## Which of the crystals that contain molybdenum has the formation energy I was after

Which of 12 crystals that contain molybdenum has a formation energy of -0.120 eV/atom, within 0.030 eV/atom? I worked through them one at a time with PBE calculations in CP2K 2026.2. From earlier calculations I already had the mean nearest-neighbour distance of each candidate:

\begin{tabular}{lr}
\hline
candidate & mean nearest-neighbour distance (Å) \\
\hline
NbWMo2Ge8 (Pmmm) & 2.722 \\
TiRu2MoSi2 (Pmc2\_1) & 2.478 \\
WMo (R-3m) & 2.725 \\
RuMo (R-3m) & 2.763 \\
Ni3MoSi2Ge2 (Pm) & 2.381 \\
PtMo3 (Cu3Au type) & 2.813 \\
MoGe2 (I4/mmm) & 2.709 \\
W3Mo2 (Fmmm) & 2.747 \\
RuMoSi (P-62m) & 2.459 \\
NbMo2CN2 (I4mm) & 2.099 \\
NbMo3N4 (P-3m1) & 2.195 \\
WMo3N2 (C2/m) & 2.120 \\
\hline
\end{tabular}

Earlier results for crystals that contain molybdenum suggest that the formation energy is mostly higher when the mean nearest-neighbour distance is larger. That guided my choice. I began with Ni3MoSi2Ge2. Its formation energy comes out at -0.221 eV/atom. That is too low. The next candidate has a larger mean nearest-neighbour distance. It is TiRu2MoSi2, at 2.478 Å, and it gives -0.577 eV/atom. That result for TiRu2MoSi2 goes against the trend, so the mean nearest-neighbour distance alone doesn't decide it. I continued from this point. To bring the value up, PtMo3 is chosen for its larger mean nearest-neighbour distance (2.813 Å). Result: -0.101 eV/atom. So this crystal is the answer, after three runs.